This search looks among 15 crystals of space group P-3m1 for one whose band gap equals 2.2 eV, within 0.1 eV. Candidates are calculated one after the other with AM05 in Elk 10.4.9. Before these calculations, the structures had been relaxed with a different method, PBEsol.

The following table gives the mean atomic mass of every candidate, which is known in advance.

| candidate | mean atomic mass (u) |
|---|---|
| Sr3SeO2 | 62.30 |
| TiTaAlC | 66.95 |
| InPdSn2 | 114.66 |
| Sr3SO2 | 54.49 |
| ZrTaWC3 | 82.01 |
| Y2Se3 | 82.95 |
| Li2SnN2 | 32.12 |
| Y2O3 | 45.16 |
| HfTaAlC | 99.61 |
| TaNbC2 | 74.47 |
| BaSr2O3 | 60.09 |
| Y2S3 | 54.80 |
| Sr3TeO2 | 70.41 |
| Si2Ge | 42.93 |
| CrNiSe2 | 67.16 |

For crystals of space group P-3m1, earlier results indicate that the band gap is mostly smaller where the mean atomic mass is higher. The search uses this to decide which candidate to try. The first calculation is for Si2Ge. Its band gap comes out as 0.5 eV. The result is below the target. The search therefore moves to a crystal with a lower mean atomic mass, Li2SnN2 (32.12 u), which gives 2.1 eV. This value matches 2.2 eV within the tolerance, so this crystal is the one that was looked for.